### Candidates among crystals that contain bismuth for a specified minimum direct gap

This brief looks among 12 crystals that contain bismuth for one with a minimum direct gap of 0.299 eV, with a tolerance of 0.060 eV. Runs use rev-vdW-DF2 in VASP, one candidate at a time. Earlier calculations give the mean nearest-neighbour distance of each candidate:

| candidate | structure | mean nearest-neighbour distance (Å) |
|---|---|---|
| AuBiNF | P3m1 | 2.206 |
| Bi2TeSeS | C2/m | 2.929 |
| Bi2SeO2 | R3m | 2.522 |
| GeBi3SbTe7 | P3m1 | 3.071 |
| BiIO | P4/nmm | 2.699 |
| Bi2TeO2 | R3m | 2.574 |
| BiSbTeSe2 | P2/m | 2.915 |
| InGeBiS4 | R3m | 2.631 |
| CuBiNF | P3m1 | 2.044 |
| LiBiNF | P3m1 | 2.085 |
| AgBiNF | P3m1 | 2.242 |
| AgBiHN | R3m | 2.119 |

I rely on a trend from earlier results for crystals that contain bismuth: those whose mean nearest-neighbour distance is larger mostly have a minimum direct gap that is smaller.

My first run is for Bi2TeO2. The minimum direct gap is 0.415 eV. The result is above the target. Next is BiIO, whose mean nearest-neighbour distance is larger at 2.699 Å. It gives 1.762 eV. The run for BiIO goes against the tendency. Other factors besides the mean nearest-neighbour distance matter. To lower the result, we select GeBi3SbTe7, with a larger mean nearest-neighbour distance of 3.071 Å. Its value is 0.317 eV. This crystal fits the requirement. Search complete.